At which strain along [100] under uniaxial stress does the transverse strain of Ni8W (I4/mmm) come to 0.60 %, within 0.07 %? Calculations with N12 in VASP answer this. The accessible settings are limited to -2.4, -1.2, +1.2 and +2.4 %.

At -1.2 %, the first result is 0.37 %.

Value so far: too low. Known behaviour: a crystal that is stretched in one direction usually shrinks across it. Next setting: -2.4 %, result 0.74 %. The results for the adjacent settings -2.4 % and -1.2 % enclose 0.60 %, yet each lies outside the tolerance. The closest result belongs to -2.4 % and amounts to 0.74 %. Joining the two results by a straight line gives an estimate of about -1.9 % for the target.